**Crystals that contain indium with a prescribed longitudinal speed of sound**

Among 8 crystals that contain indium, the one sought has a longitudinal speed of sound of 4.08 km/s, allowing 0.20 km/s. Its longitudinal speed of sound is obtained candidate by candidate with PBEsol in CP2K.

Known values of the mean nearest-neighbour distance from earlier calculations are collected for all candidates here.

```json
[
  {"candidate": "CaIn3", "structure": "Cu3Au type", "mean nearest-neighbour distance (Å)": 3.2937},
  {"candidate": "In3IBr2", "structure": "P-6m2", "mean nearest-neighbour distance (Å)": 3.2815},
  {"candidate": "GaInN2", "structure": "P4/mmm", "mean nearest-neighbour distance (Å)": 2.2471},
  {"candidate": "YIn3N4", "structure": "Pm-3m", "mean nearest-neighbour distance (Å)": 2.3694},
  {"candidate": "InBiN2", "structure": "P4/mmm", "mean nearest-neighbour distance (Å)": 2.4703},
  {"candidate": "InP", "structure": "rock salt", "mean nearest-neighbour distance (Å)": 2.7450},
  {"candidate": "InAlN2", "structure": "P4/mmm", "mean nearest-neighbour distance (Å)": 2.2182},
  {"candidate": "Al2GaInO6", "structure": "P-3m1", "mean nearest-neighbour distance (Å)": 1.9247}
]
```

Among crystals that contain indium, a larger mean nearest-neighbour distance has mostly gone with a lower longitudinal speed of sound in earlier results, and the search uses this to choose.

A first calculation, for Al2GaInO6, yields 7.75 km/s.

Since the result exceeds the target, InP follows, its mean nearest-neighbour distance being larger at 2.7450 Å. The result is 4.84 km/s.

With the result too high, In3IBr2 is chosen for its larger mean nearest-neighbour distance of 3.2815 Å. It returns 2.22 km/s.

Results so far, together with the search rule, put the mean nearest-neighbour distance of the sought crystal between 2.7450 Å and 3.2815 Å. Among the untried candidates, none lies in this range, so the search stops here after three runs. The closest value, 4.84 km/s, was that of InP.